Goal: find, among 8 crystals of space group Pmm2, a crystal with a maximum zone-centre phonon frequency without LO shift of 758 cm⁻¹, within 20 cm⁻¹. We run r2SCAN in the unnamed code on one candidate at a time.

From earlier calculations we already know the mean nearest-neighbour distance for every candidate. The table lists them.

| candidate | mean nearest-neighbour distance (Å) |
|---|---|
| MgZn5Te6 | 2.66 |
| Zn4SeS3 | 2.35 |
| MgZn5Se6 | 2.46 |
| CaTi2PbO6 | 1.96 |
| ZrTiGe2O6 | 1.94 |
| Zn3CdO4 | 2.00 |
| MgZn5S6 | 2.34 |
| ZrTi2Pb3O9 | 2.02 |

Here's a helpful pattern: among crystals of space group Pmm2, the mean nearest-neighbour distance and the maximum zone-centre phonon frequency without LO shift tend to move in opposite directions. A larger mean nearest-neighbour distance mostly means a lower maximum zone-centre phonon frequency without LO shift.

1. The first candidate is ZrTi2Pb3O9, which gives 735 cm⁻¹.
2. This is too low. A crystal with a smaller mean nearest-neighbour distance is next. This is Zn3CdO4, with a mean nearest-neighbour distance of 2.00 Å. It gives 542 cm⁻¹.
3. So Zn3CdO4 took us further from the target, even though mean nearest-neighbour distance said otherwise. Mean nearest-neighbour distance is only a rough guide, and the search continues. Since the result is below the target, we pick ZrTiGe2O6 with its smaller mean nearest-neighbour distance of 1.94 Å. That gives 837 cm⁻¹.
4. Fitting a straight line through the last two results, we'd want a mean nearest-neighbour distance of roughly 1.96 Å. CaTi2PbO6 comes closest among the rest at 1.96 Å. It gives 768 cm⁻¹.

So this is the crystal we were looking for.